We looked for the thickness of a hydrogen-capped film with (110) faces at which the minimum direct gap of C (diamond) comes to 2.13 eV, give or take 0.04 eV. All runs were done with PBEsol in the unnamed plane-wave code. The available runs cover 3.8, 8.8, 13.8 and 18.9 Å, and nothing in between or beyond.

Starting at 3.8 Å, we get 2.77 eV. An extreme setting was tried first. The value there is too high. Only one direction is left open. Setting 13.8 Å is run next. It yields 2.03 eV. The results at 3.8 Å and 13.8 Å bracket the target, so 8.8 Å is next. It gives 2.13 eV. It is within the tolerance, so the search is done after three runs.

Here are all the runs described above, in the order they were made.

| thickness (Å) | minimum direct gap (eV) |
|---|---|
| 3.8 | 2.77 |
| 13.8 | 2.03 |
| 8.8 | 2.13 |